**Setting the lattice parameter a of Cu2AgPd3Sn2 (Pm) by adjusting the share of Pd replaced by Au**

At what share of Pd replaced by Au does Cu2AgPd3Sn2 (Pm) reach a lattice parameter a of 5.2073 Å, to within 0.0100 Å? Calculations with WC in SIESTA answer this. We can run calculations at 0, 33.3, 66.7 and 100 % and at no other settings.

The search begins with a run at 100 %, giving 5.2384 Å. With the first run at the end of the available range and its result too high, the search can only move one way. Next is 66.7 %, which gives 5.2138 Å. This meets the target of 5.2073 Å within the tolerance, so no further runs are needed.